# Looking through crystals of space group P3m1 for a given maximum zone-centre phonon frequency without LO shift

This section describes a search among 13 crystals of space group P3m1 for a maximum zone-centre phonon frequency without LO shift of 979.4 cm⁻¹, allowing 30.0 cm⁻¹. Candidates are calculated one at a time with PET-OMat-S in UPET 0.3.1.

We begin from the volume per atom of the candidates, taken from earlier calculations and given in the table that follows.

| candidate | volume per atom (Å³) |
|---|---|
| Ni2BrN | 14.4 |
| Zn8Te3Se4S | 25.4 |
| Ti5TaC4 | 12.5 |
| CoNi2PtSi2 | 11.8 |
| Si2Sn3C3 | 17.7 |
| Ta2CrRuN4 | 12.3 |
| Si3Ge5 | 22.4 |
| Si2SnC5 | 11.0 |
| Y2MgAu2Sn | 23.9 |
| MgPbTeSe | 37.6 |
| WGeC2 | 12.8 |
| Al2InSbAs2 | 27.6 |
| Co2Ni6Si3Ge | 11.1 |

The search is guided by a trend seen in earlier results for crystals of space group P3m1, namely that those with a larger volume per atom mostly have a lower maximum zone-centre phonon frequency without LO shift. Our first calculation is for MgPbTeSe, and the result is 256.9 cm⁻¹. We are below the target, so a crystal with a smaller volume per atom comes next. For WGeC2, with 12.8 Å³, the value is 635.2 cm⁻¹. Since the value is too low, we choose Si2SnC5, which has a smaller volume per atom of 11.0 Å³. The calculation yields 966.0 cm⁻¹. This value lies within the tolerance of the target, so this crystal is the one we were looking for.